This study addressed the biaxial strain in the (001) plane required for an in-plane stress of -0.7 GPa in CaZnAg (C2/m), within 0.1 GPa. The in-plane stress was calculated with PBEsol using GPAW 26.7.0. Only the settings -1.5, -0.75, +0.75 and +1.5 % were available for the calculations.

A first calculation was performed at +1.5 % and yielded 1.4 GPa.

It is known that more stretching needs more tensile stress. As the current value was too high, -0.75 % was tried next and yielded -0.7 GPa.

The run at -0.75 % gave -0.7 GPa, which met the target of -0.7 GPa, after two runs in total.